Our goal here is a density of 8.211 g/cm³ for CdO (rock salt), within 0.200 g/cm³. We vary the share of Cd replaced by Sr and calculate each setting with PBEsol in VASP. The settings we can actually compute are 0, 25, 50, 75 and 100 %, and that is the full list.

Running first at 75 %, we get 5.718 g/cm³. We need a higher value but can't tell the direction from one run, so we check 25 %. It gives 7.264 g/cm³.

Good direction, too short a step. We go further, to 0 %, and get 8.178 g/cm³. We are within the tolerance now, so we can stop. In total it takes three runs.